Among 10 crystals that contain selenium, one with a band gap of 0.29 eV is sought, within 0.03 eV. The candidates are calculated one by one with PBE+D3(BJ) in CP2K.

The table below lists the mean nearest-neighbour distance of each candidate. These values come from earlier calculations.

| candidate | mean nearest-neighbour distance (Å) |
|---|---|
| Zn3Te2Se (P3m1) | 2.55 |
| MgZn4Se4S (Imm2) | 2.44 |
| Zn2TeSe (Pmn2_1) | 2.50 |
| Bi2TeSeS (R3m) | 2.96 |
| Cd3Te2Se (P3m1) | 2.75 |
| Ga4TeSeS2 (P3m1) | 2.45 |
| ZnCd2Se3 (I-4m2) | 2.57 |
| GaSbTeSe2 (R3m) | 2.77 |
| Hg3Te2Se (P3m1) | 2.76 |
| SrSeS (Cc) | 2.56 |

For crystals that contain selenium, earlier data link mean nearest-neighbour distance and band gap in opposite directions. A larger mean nearest-neighbour distance mostly comes with a smaller band gap. The search follows this link. The search starts with ZnCd2Se3. The result is 0.68 eV. The value is too high. The next crystal, Cd3Te2Se, has a larger mean nearest-neighbour distance of 2.75 Å. The result is 0.28 eV. The search is complete after two runs. This crystal meets the target.